The question is at which pressure the volume per atom of VMoTe2SeS (P3m1) comes to 20.91 Å³, within 0.03 Å³. The runs use PBE+D3(BJ) in the unnamed plane-wave code. Calculations can be done at 0, 0.5, 1 and 1.5 GPa and at no other setting.

The search starts at 1 GPa. The result is 20.49 Å³.

Result so far: too low. From physics, pressure lowers the volume per atom. The search therefore continues with 0 GPa, which gives 20.89 Å³.

This matches 20.91 Å³ within the tolerance. The search stops after two runs.